At which share of Zn replaced by Pb does the mean nearest-neighbour distance of ZnTe (zinc blende) come to 2.7509 Å, within 0.0100 Å? This is determined with PBEsol in the unnamed plane-wave code. Calculations are available only at 0, 25, 50, 75 and 100 %.

The first run, at 25 %, gives 2.7184 Å. Too low, but with one run the direction is unknown. A second run at 50 % gives 2.7702 Å. The target of 2.7509 Å falls between the results for 25 % and 50 %, two adjacent settings, and no available setting reaches it within tolerance. The closest run is 50 %, giving 2.7702 Å. Straight-line interpolation puts the target at roughly 41 %.